The search concerned 15 crystals of the Cu3Au type. A Young's modulus of 133 GPa, with a tolerance of 7 GPa, was to be found, and the candidates were calculated one at a time at the PET-OMat-S level with UPET.

The candidates are listed below together with their mean nearest-neighbour distance, taken from earlier calculations.

```
candidate	mean nearest-neighbour distance (Å)
CuPd3	2.7374
Cu3Pt	2.6283
AcLa3	3.8024
ScIr3	2.7900
LaPb3	3.5232
FePt3	2.7624
Mg3Al	3.0978
Pt3Sn	2.8704
FeAg3	2.8706
ScNi3	2.6172
Cu3Ag	2.6603
LaPd3	2.9911
FeCu3	2.5682
AlNi3	2.5135
ZrZn3	2.8786
```

For crystals of the Cu3Au type, it was found earlier that the Young's modulus is mostly lower where the mean nearest-neighbour distance is larger. This trend is used in selecting candidates. The search was started with AlNi3. Its Young's modulus was found to be 219 GPa. Since the last result was too high, a candidate with a larger mean nearest-neighbour distance was taken. For LaPd3 (2.9911 Å), 119 GPa was obtained. Drawing a straight line through the previous two results pointed to a mean nearest-neighbour distance of about 2.9242 Å. Among those left, ZrZn3 (2.8786 Å) was closest. Its result was 99 GPa. The result for ZrZn3 moved away from the target, contrary to the rule of thumb. The mean nearest-neighbour distance is therefore not the only factor, and the search was continued. Since the last result was too low, a candidate with a smaller mean nearest-neighbour distance was taken. For CuPd3 (2.7374 Å), 131 GPa was obtained. This crystal meets the tolerance and is recorded as the result of the search, which required four runs.